## Selecting from crystals of space group F-43m that contain oxygen by transverse speed of sound

Among 8 crystals of space group F-43m that contain oxygen, one with a transverse speed of sound of 5.56 km/s, within 0.08 km/s, is sought. The transverse speed of sound is obtained with SevenNet-0+D3(BJ) in SevenNet, one candidate per run. The mean atomic mass is already known for every candidate and is listed below.

```
candidate,mean atomic mass (u)
Zn4SiSnO8,38.31
MgZnIn4O8,48.35
Li6PIO5,21.50
SnSiO4,35.13
SiCO4,17.35
MgZnAl4O8,23.26
MgGa4CdO8,38.83
MgZnGa4O8,35.47
```

The candidates are crystals of space group F-43m that contain oxygen. For such crystals of space group F-43m that contain oxygen, earlier results link a higher mean atomic mass with a lower transverse speed of sound in most cases. The choice relies on this link.

The first candidate is Li6PIO5, with a transverse speed of sound of 3.16 km/s.

Below target. Next is SiCO4, chosen for its lower mean atomic mass (17.35 u), with the result 5.59 km/s.

The value falls inside the tolerance. This is the crystal the search was for.